The task is to find which of 10 crystals of four elements has a mean nearest-neighbour distance of 2.27 Å, within 0.03 Å. The mean nearest-neighbour distance is calculated for one candidate at a time, with PBEsol in VASP. Each candidate's mean atomic mass is known already. These values are listed below.

| candidate | structure | mean atomic mass (u) |
|---|---|---|
| Cd2Hg2TeS3 | P3m1 | 106.2 |
| TaCoNiSi2 | I-4m2 | 70.9 |
| LiLaMo2O8 | I-4 | 38.8 |
| Cd3HgTeSe3 | P3m1 | 112.8 |
| CoNiPd2O4 | P2/m | 49.3 |
| LaScBr4Cl2 | Pm | 71.8 |
| Ba3ZrHfO7 | I4mm | 66.1 |
| Zn3GaNi3Bi | Amm2 | 81.4 |
| HfTa3WC5 | Imm2 | 96.5 |
| CdHg2Te2Se | Imm2 | 141.3 |

Earlier results for crystals of four elements show that those with a higher mean atomic mass mostly have a larger mean nearest-neighbour distance, and we use this to guide the choice of the next candidate.

1. The first candidate is Zn3GaNi3Bi, whose mean nearest-neighbour distance comes out at 2.50 Å.
2. The result is too high, so we pick Ba3ZrHfO7, which has a lower mean atomic mass of 66.1 u. Its calculation gives 2.25 Å.

This is the crystal we were looking for, so the search ends here after two runs.